Calculations with r2SCAN in VASP are used to locate the strain along [111] under uniaxial stress at which Ba2ZrTiO6 (Fm-3m) has a mean nearest-neighbour distance of 2.172 Å, within 0.001 Å. Calculations are available only at -1.5, -1, -0.5 and 0 %.

At 0 %, the starting point, the value is 2.183 Å. It is known that stretching a crystal usually moves its atoms apart. Given a result that is too high, the search continued with -1 %, which gave 2.176 Å.

From a linear estimate through the last two points, the target lies at about -1.57 %. The next run therefore uses -1.5 % and gives 2.172 Å. The result is close enough to 2.172 Å to lie within the tolerance, so the search stops here.

For reference, the runs described above are listed below in the sequence in which they were made.

| strain (%) | mean nearest-neighbour distance (Å) |
|---|---|
| 0 | 2.183 |
| -1 | 2.176 |
| -1.5 | 2.172 |